Matching a work function specification within films that contain silicon

Using VASP with PBE, 10 films that contain silicon are screened one at a time for a work function of 4.828 eV, within 0.060 eV.

The table below lists the mean nearest-neighbour distance of each candidate, taken from earlier calculations.

```
candidate       crystal structure                     film  mean nearest-neighbour distance (Å)
NbReSi(10-10)               P-62m                   11.9 Å                                 2.53
TiIrSi2(100)               Pmn2_1                    3.9 Å                                 2.46
LaSi(100)                    Cmcm                    6.9 Å                                 2.76
ZrVSi(001)                 P4/nmm                   14.5 Å                                 2.60
Mg6Si5Pb4(110)                  –  11 Å, Pb at the surface                                 2.75
TiRuSi(001)                  Pnma                    3.6 Å                                 2.43
TiNiSi2(100)               Pmn2_1                    5.7 Å                                 2.42
NiRuSi4(101)               P4/mmm                    9.6 Å                                 2.35
Nb2W2MoSi(010)                  –   9 Å, Si at the surface                                 2.68
ScNbSi2(010)               Pmc2_1                   15.6 Å                                 2.54
```

For films that contain silicon, earlier results link a larger mean nearest-neighbour distance to a smaller work function in most cases. The choice of candidates follows that trend.

A first calculation for NiRuSi4(101) returns 4.965 eV. With the result too high, the search moves to TiRuSi(001), whose mean nearest-neighbour distance is 2.43 Å, a larger value. It yields 3.910 eV. Next, TiNiSi2(100), picked for its smaller mean nearest-neighbour distance of 2.42 Å because the last value was too low. It returns 4.425 eV. After three runs, the search ends without a candidate. The guiding rule and the data collected place the required mean nearest-neighbour distance between 2.35 Å and 2.42 Å, and no remaining untried candidate lies there. Closest result: NiRuSi4(101), with 4.965 eV.